This search fixes the pressure for which AlGa2B3N6 (R3) reaches a band gap of 2.13 eV, give or take 0.05 eV. Calculations: r2SCAN+rVV10, VASP. The structures come from an earlier relaxation with rev-vdW-DF2, a different method from the one used here. The setup allows runs at 0, 1.5, 3 and 6 GPa and at no other settings.

The run at 0 GPa gives 2.67 eV.

The first run sits at an end of the available settings and comes out too high. That leaves settings on one side only. Next is 3 GPa, which gives 2.10 eV.

The result falls within the tolerance, and the search ends.

Interpolation between the runs gives about 2.84 GPa for exactly 2.13 eV.